We look for the biaxial strain in its plane that gives SnSe2 (single layer) a band gap of 0.93 eV, within 0.01 eV, using PBEsol calculations in FLEUR MaX-R8.1. The settings that can be run are 0, +1.5, +3 and +6 %, and nothing in between.

Starting at 0 %, the result is 0.74 eV. Since the starting setting was an extreme one and its result came out too low, the search can only move in one direction. Trying +3 % gives 0.86 eV.

Taking a straight line through the last two points, the target falls at about +4.8 %. Running at the nearest setting, +6 %, gives 0.94 eV. This result lies within the tolerance, and the search ends here.